### Selecting from crystals of two elements by density

Sought is the one among 16 crystals of two elements whose density equals 11.7 g/cm³ within 0.3 g/cm³. Each candidate is calculated in turn with PBEsol using VASP 6.6.1.

Already available for all candidates is the mean atomic mass, listed here.

| candidate | mean atomic mass (u) |
|---|---|
| NbV3 (Fm-3m) | 61.43 |
| Zr2Ta3 (R-3m) | 145.06 |
| AlIr (NiAs type) | 109.60 |
| MoP (NiAs type) | 63.46 |
| Ta2Cu3 (P4/nmm) | 110.51 |
| OsRe3 (Pm-3n) | 187.22 |
| Cr3B4 (Immm) | 28.46 |
| V3Ir (Pm-3n) | 86.26 |
| CoNi (Fd-3m) | 58.81 |
| FeS2 (Pnnm) | 39.99 |
| DyMg (CsCl type) | 93.40 |
| Al5Rh (Amm2) | 39.64 |
| Sb2O3 (Fdd2) | 58.30 |
| Nb3Sn (Cu3Au type) | 99.36 |
| Ga3Mo2 (P4/m) | 80.21 |
| Si7C3 (Imm2) | 23.26 |

Among crystals of two elements, a higher mean atomic mass has mostly gone with a higher density in earlier results, and the search uses this as a guide.

The search begins with MoP, which gives 7.4 g/cm³.

The next candidate, AlIr, has a higher mean atomic mass (109.60 u), as the last result was too low. It gives 11.7 g/cm³.

The target of 11.7 g/cm³ is met within the tolerance by this crystal, and no further candidates are needed.